Which of 12 crystals of space group Cmcm has a mean nearest-neighbour distance of 2.562 Å, within 0.040 Å? The mean nearest-neighbour distance is calculated with SevenNet-l3i5 in SevenNet 0.13.0, one candidate at a time.

Listed below is the mean atomic mass, already available, for each candidate.

| candidate | mean atomic mass (u) |
|---|---|
| Cu2S | 53 |
| Ga2O3 | 37 |
| ZnTe | 96 |
| CaSn2O5 | 45 |
| Al2SiO5 | 20 |
| CaIrO3 | 56 |
| NaSbO3 | 39 |
| LaMnSi2 | 63 |
| CaSn | 79 |
| CaSi | 34 |
| SrMgTeO | 64 |
| YGe | 81 |

Previous results for crystals of space group Cmcm relate the two properties. Those with a higher mean atomic mass mostly have a larger mean nearest-neighbour distance, and this directs the choice.

Ga2O3 is calculated first and gives a mean nearest-neighbour distance of 1.968 Å. The result falls short of the target. The next candidate should have a higher mean atomic mass, and LaMnSi2, at 63 u, is chosen. It yields 2.567 Å. This crystal is the one sought, and the search ends.